### Screening crystals that contain niobium by maximum zone-centre phonon frequency without LO shift

Among 9 crystals that contain niobium, one with a maximum zone-centre phonon frequency without LO shift of 519.5 cm⁻¹ is sought, within 30.0 cm⁻¹. The candidates are calculated one by one with r2SCAN in the unnamed code.

Earlier calculations give the mean nearest-neighbour distance for every candidate. They are listed here.

| candidate | structure | mean nearest-neighbour distance (Å) |
|---|---|---|
| KNaNb2O6 | R3m | 2.04 |
| NbB2 | P6/mmm | 2.01 |
| TiNbCo6 | P-6m2 | 2.45 |
| LaNbO4 | C2/m | 1.99 |
| NbSbO4 | Pnna | 1.93 |
| TaNbMo2 | Heusler | 2.79 |
| NbSi3N4 | Pm-3m | 2.16 |
| NbVMo | I4mm | 2.68 |
| NaCa2Nb3O10 | P4/mmm | 2.06 |

Candidates are chosen with one trend in mind. In earlier results for crystals that contain niobium, those with a larger mean nearest-neighbour distance mostly show a lower maximum zone-centre phonon frequency without LO shift.

The search starts with NaCa2Nb3O10. The result is 937.5 cm⁻¹.

This lies above the target. Next is TiNbCo6, whose mean nearest-neighbour distance is larger, at 2.45 Å. Its result is 310.1 cm⁻¹.

This is too low. So a crystal with a smaller mean nearest-neighbour distance is next: NbSi3N4, with 2.16 Å. It gives 519.7 cm⁻¹.

The search is complete after three runs. This crystal meets the target.